For Ba2SrTi3O9 (Cmmm), the pressure is sought at which the volume per atom comes to 11.438 Å³, within 0.050 Å³. Each run is a calculation with r2SCAN in VASP. The set of settings at which calculations were possible is limited to 0, 5, 10 and 20 GPa.

A first run is made at 0 GPa, giving 12.513 Å³. Given that the present result is too high, and given that pressure lowers the volume per atom, the appropriate next setting is 10 GPa. It gives 11.914 Å³.

A straight line through the preceding two runs meets the target at approximately 17.9 GPa. Since 20 GPa is the nearest setting available, the calculation is made there, giving 11.439 Å³. This value meets the target of 11.438 Å³ within the tolerance, so no further runs are required.